Let's find a crystal among 14 crystals that contain zirconium whose volume per atom is 30.6 Å³, within 0.2 Å³. We run VASP 6.6.1 with PBEsol on one candidate at a time.

We don't have to calculate the mean atomic mass. It is already known for all candidates:

```
candidate,structure,mean atomic mass (u)
ZrCoSi2,Pmn2_1,51.58
ZrHf3O8,P2_1,62.89
Zr2AlRu3,P-3m1,85.44
ZrGeN2,R-3m,47.97
Zr3Sn3N8,R3,52.99
Zr2SiGeTe8,Pmmm,108.66
ZrHf3Si4,Cmc2_1,92.38
Ba2ZrPbO6,P4/mmm,66.91
Zr4ZnGeC2,P-6m2,65.87
ZrTa2SiC2,P-3m1,84.21
ZrHf2C2N,P2/m,81.04
ZrRu3C,Pm-3m,81.29
Zr2HfSiO8,Pmm2,43.08
Zr2HfTiO8,Cmm2,44.73
```

Among crystals that contain zirconium, earlier results show that a higher mean atomic mass mostly comes with a larger volume per atom. This guides which candidate we try next.

The first candidate is ZrHf3Si4, which gives 16.8 Å³.

This is below the target. The next crystal is Zr2SiGeTe8, whose mean atomic mass of 108.66 u is higher. It gives 30.5 Å³.

This is the one, so we stop the search here.